The task: find the share of P replaced by Si that gives Al4SbAsP2 (Pm) a lattice parameter c of 7.04 Å, within 0.01 Å. We use PBE in the unnamed code. The available runs use 0, 8.33, 12.5 and 25 %, and nothing lies in between.

A first run at 25 % returns 7.17 Å. The search starts at the end of the available range, but the value there is too high. As a result, every remaining candidate lies on one side, and 12.5 % comes next. It yields 7.10 Å.

From a straight line through the last two points, the target lies at about 1.8 %. The nearest setting, 0 %, gives 7.04 Å. The result falls within the tolerance, which completes the search.